Setting the minimum direct gap of La2Ti3Ag2O10 (I4/mmm) through the pressure

This section describes how I searched for the pressure at which the minimum direct gap of La2Ti3Ag2O10 (I4/mmm) equals 1.825 eV within 0.005 eV, with calculations at the LDA level in VASP 6.6.1. Only 0, 2.5, 5, 7.5 and 10 GPa can be used as settings.

Starting at 7.5 GPa, I obtain 1.772 eV. The value is too low. Since one run alone does not indicate the direction, I tried 2.5 GPa next and obtained 1.823 eV. That is close enough to the target of 1.825 eV, and no further runs were needed.